One of 10 crystals of space group I-4m2 with a mean nearest-neighbour distance of 2.17 Å, within a tolerance of 0.03 Å, is sought. The candidates are calculated in turn with MACE-MPA-0, using MACE. The candidates are listed below together with their mean atomic mass, which is already known.

```json
[
  {"candidate": "GeP2Se4", "mean atomic mass (u)": 64},
  {"candidate": "CsKINO8", "mean atomic mass (u)": 37},
  {"candidate": "CeCuAgGe2", "mean atomic mass (u)": 91},
  {"candidate": "GaIn2Bi2P", "mean atomic mass (u)": 125},
  {"candidate": "InPbBiTe4", "mean atomic mass (u)": 149},
  {"candidate": "RbMg2AsSe", "mean atomic mass (u)": 58},
  {"candidate": "Mg3Se2S", "mean atomic mass (u)": 44},
  {"candidate": "GaIn2Sb2P", "mean atomic mass (u)": 96},
  {"candidate": "RuMoN", "mean atomic mass (u)": 70},
  {"candidate": "Sc2GaInN4", "mean atomic mass (u)": 41}
]
```

The choice is guided by a trend seen in earlier results for crystals of space group I-4m2: among them, a higher mean atomic mass mostly goes with a larger mean nearest-neighbour distance.

1. A value of 2.67 Å results for CeCuAgGe2, the first candidate.
2. Since the value exceeds the target, a candidate with a lower mean atomic mass is chosen, namely Sc2GaInN4 (41 u). The calculation yields 2.18 Å.

Since this value lies within the tolerance, the crystal is identified as the one that was sought, two runs having been made in all.